## Which of the crystals of space group P-1 has the wanted volume per atom?

Here the question is which of 14 crystals of space group P-1 has a volume per atom of 8.27 Å³, within 1.00 Å³. To answer it, I calculate the volume per atom with PBE in VASP, one crystal at a time. As a guide, here is the known mean atomic mass of each candidate.

<table>
<tr><th>candidate</th><th>mean atomic mass (u)</th></tr>
<tr><td>Pb</td><td>207.2</td></tr>
<tr><td>TaAlO3</td><td>51.2</td></tr>
<tr><td>Si4Ge</td><td>37.0</td></tr>
<tr><td>SnO2</td><td>50.2</td></tr>
<tr><td>CoH4</td><td>12.6</td></tr>
<tr><td>LiF</td><td>13.0</td></tr>
<tr><td>Sn</td><td>118.7</td></tr>
<tr><td>GeSnTe3</td><td>114.8</td></tr>
<tr><td>B2C</td><td>11.2</td></tr>
<tr><td>TiSi</td><td>38.0</td></tr>
<tr><td>Zn</td><td>65.4</td></tr>
<tr><td>AlNi</td><td>42.8</td></tr>
<tr><td>SbP</td><td>76.4</td></tr>
<tr><td>LaTlCl4</td><td>80.8</td></tr>
</table>

Earlier results for crystals of space group P-1 show that those with a higher mean atomic mass mostly have a larger volume per atom. I use this to guide my choice. I begin the search with SnO2 and obtain a volume per atom of 16.28 Å³. Too high, so the next candidate should have a lower mean atomic mass. I pick B2C, with 11.2 u, which gives 7.63 Å³. This candidate is the one I wanted, found after two runs.